Suppose we want the density of ReW3Se8 (P-6m2) to be 9.625 g/cm³, give or take 0.040 g/cm³. What pressure is needed? Calculations with PBE+D3(BJ), using the unnamed code, will tell us. We are limited to a fixed set of settings here, namely 0, 1.5, 3, 4.5 and 6 GPa, so no other values can be chosen.

A first run at 3 GPa returns 10.111 g/cm³.
With the value currently too high, we can use the fact that pressure raises the density. This points us to 0 GPa, which gives 9.613 g/cm³.
That falls within the tolerance, and the search is complete.
If we interpolate between runs, the value would be exactly 9.625 g/cm³ at roughly 0.07 GPa.